For AlN (zinc blende), I searched for the thickness of a film with (110) faces that gives a mean nearest-neighbour distance of 1.8584 Å, within 0.0020 Å. The runs used PBEsol in VASP. The settings available to me are 6.2, 9.3, 12.4 and 15.5 Å, and nothing in between.

At 9.3 Å, the first result is 1.8469 Å.
The value is below the target. With a single run the direction is unclear, so I tried 15.5 Å. That gives 1.8664 Å.
The target is bracketed by 9.3 Å and 15.5 Å. A run at 12.4 Å, between the two, gives 1.8590 Å.
That is within the tolerance, so the search stops here.